**InAgSe2 (R-3m): share of Se replaced by Te required for a target density**

The task is to find the share of Se replaced by Te that brings the density of InAgSe2 (R-3m) to 7.63 g/cm³, within 0.02 g/cm³, with PBEsol calculations in the unnamed code. No settings other than 0, 16.7, 50, 83.3 and 100 % were accessible to the calculations.

The search starts at 83.3 %, which gives 7.56 g/cm³. Since the value is too low and one run leaves the direction open, the next run is at 100 %, giving 7.62 g/cm³. The result meets the target of 7.63 g/cm³ within the tolerance, so the search stops here.